**Screening crystals of space group P3m1 by bulk modulus**

Sought is a crystal among 15 crystals of space group P3m1 whose bulk modulus lies within 8.0 GPa of 117.2 GPa. Calculations use MACE-MPA-0 in MACE, one candidate after another.

Earlier calculations give the following values of mean nearest-neighbour distance for the candidates.

| candidate | mean nearest-neighbour distance (Å) |
|---|---|
| YZr2Ti | 3.0764 |
| Zr3Ta3Al2C4 | 2.3541 |
| Al3CuPt4 | 2.5478 |
| AlGa3In4P8 | 2.4430 |
| CoNiCu | 2.4765 |
| NbSiN2 | 1.8516 |
| CaZn2Cd3O6 | 2.1159 |
| NbSi4C5 | 1.9247 |
| Al3GaIn4P8 | 2.4419 |
| ZnHg3Se2S2 | 2.5601 |
| Al2In4PN5 | 2.0792 |
| LaYTe3 | 3.1553 |
| ZnGeAsP | 2.3651 |
| Ta2VMoC2 | 2.1311 |
| VGaGeC | 2.1518 |

To choose the next candidate, use the trend seen earlier for crystals of space group P3m1: those with a larger mean nearest-neighbour distance mostly have a lower bulk modulus.

For YZr2Ti, the first candidate, the calculation gives 68.5 GPa. Too low. Next is ZnHg3Se2S2, chosen for its smaller mean nearest-neighbour distance of 2.5601 Å, and it gives 43.7 GPa. With ZnHg3Se2S2, the result moved away from the target, which the rule of thumb did not predict. Mean nearest-neighbour distance is not everything, and the search continues. Since the value is too low, the search moves to a smaller mean nearest-neighbour distance. The choice is VGaGeC (2.1518 Å), which gives 79.9 GPa. Since the value is too low, the search moves to a smaller mean nearest-neighbour distance. The choice is NbSi4C5 (1.9247 Å), which gives 180.4 GPa. From the last two results, a linear estimate points to a mean nearest-neighbour distance of about 2.0675 Å. Of the remaining crystals, Al2In4PN5, at 2.0792 Å, is nearest. It gives 112.6 GPa. That matches the target of 117.2 GPa, and the search stops after five runs.